At what share of O replaced by S does the volume per atom of TaNbW2O8 (Cmm2) reach 18.57 Å³ within 0.40 Å³? Runs with PBE in CP2K settle this. Calculations are available only at 0, 25, 62.5, 87.5 and 100 %, so the answer must be chosen from these settings.

The first run, at 62.5 %, gives 16.27 Å³. The result lies below the target, but one run cannot tell which way the setting should move. A run at 100 % gives 19.80 Å³. A linear estimate from the last two results puts the target at about 87 %, so the run is made at 87.5 %, the closest setting available, and gives 18.61 Å³. The result is within the tolerance, which ends the search after three runs.